To locate the share of S replaced by Cl that brings the distance to the site's neighbours of Cu2ZnSnS4 (I-4) to 2.6382 Å (tolerance 0.0030 Å), we carried out a series of PET-MAD-S 1.6 calculations with UPET. Calculations are available only at the following settings: 0, 6.25, 12.5 and 25 %.

The first run, at 12.5 %, gives 2.6301 Å. The result is too low. Because one run does not reveal the trend, a further calculation at 6.25 % was carried out, giving 2.6141 Å.

The last step went in the wrong direction, so the next run was made on the other side, at 25 %. It gives 2.6366 Å. The result is within the tolerance, so no further runs were required.